# Screening films that contain tin by electron affinity

One at a time, 10 films that contain tin are calculated with r2SCAN in VASP until one reaches an electron affinity of 4.321 eV, within 0.040 eV. From earlier calculations, the candidates have the following mean nearest-neighbour distances:

| candidate | crystal structure | film | mean nearest-neighbour distance (Å) |
|---|---|---|---|
| Sn3Te2Se(010) | C2/m | 13.1 Å | 2.889 |
| CdSnP2(110) | I-42d | 8.3 Å | 2.499 |
| SnPb2Se3(100) | I4/mmm | 8.6 Å | 2.848 |
| PbSnS2(010) | Amm2 | 4.1 Å | 2.618 |
| Ge2SnTe2Se(11-20) | P3m1 | 4.2 Å | 2.703 |
| GeSnO4(100) | P-42_1m | 4.6 Å | 1.802 |
| BaSnS2(010) | P2_1/c | 12.5 Å | 2.693 |
| PtSnSe(001) | P2_13 | 6.4 Å | 2.525 |
| CdSnPbTe3(11-20) | P3m1 | 8.8 Å | 2.922 |
| CdSnAs2(110) | I-42d | 8.6 Å | 2.603 |

Earlier results for films that contain tin show that a larger mean nearest-neighbour distance mostly goes with a smaller electron affinity. This guides the choice.

The first run, on PbSnS2(010), yields 3.556 eV. A smaller mean nearest-neighbour distance should raise the result, so CdSnP2(110) (2.499 Å) follows and gives 4.323 eV. This crystal is the one sought, and the search ends.